### Setting the in-plane stress of WMoN2 (P6_3/mmc) by biaxial strain in the (0001) plane

At which biaxial strain in the (0001) plane does the in-plane stress of WMoN2 (P6_3/mmc) reach 10.574 GPa, within 1.000 GPa? Calculations with PET-OMat-S in UPET 0.3.1 are used to find out. For this, the options are -1.5, -0.75, +0.75 and +1.5 %, with nothing outside that list.

We start at -1.5 %, which gives -11.805 GPa.

+0.75 % comes next, because the value is too low and more stretching needs more tensile stress. This run gives 5.448 GPa.

Drawing a straight line through the last two results puts the target near +1.42 %. We run the nearest available setting, +1.5 %, and get 10.564 GPa.

This is close enough to 10.574 GPa, and the search ends.